The task here is to find the biaxial strain in the (001) plane that brings the in-plane stress of Be2Si (antifluorite) to −1.35 GPa, with a tolerance of 0.10 GPa. The answer comes from calculations with PBEsol using Quantum ESPRESSO 7.5. Calculations are available only at the following settings: -1, -0.5, +0.5 and +1 %.

A first run at +1 % yields 1.11 GPa. The value so far is too high. Since more stretching needs more tensile stress, the next setting should lie on the side this indicates, so we try −0.5 %. It gives −0.62 GPa. A linear estimate from the last two runs puts the target at about −1.13 %. The nearest setting we can use is −1 %, and it gives −1.37 GPa. The result lies within the tolerance, so no further runs are needed.